Using PBEsol in VASP 6.6.1, I search for the share of O replaced by Se that gives SrO (rock salt) a lattice parameter a of 6.2038 Å, with a tolerance of 0.0500 Å. In this workflow I am limited to the settings 0, 25, 50, 75 and 100 %.

I start at 75 %, which gives 6.0213 Å. Since the result is too low and one point does not show the direction, I add a run at 100 %. It yields 6.2055 Å. The value is within the tolerance, which completes the search in two runs. Between the runs, the value would pass exactly 6.2038 Å near 99.8 %.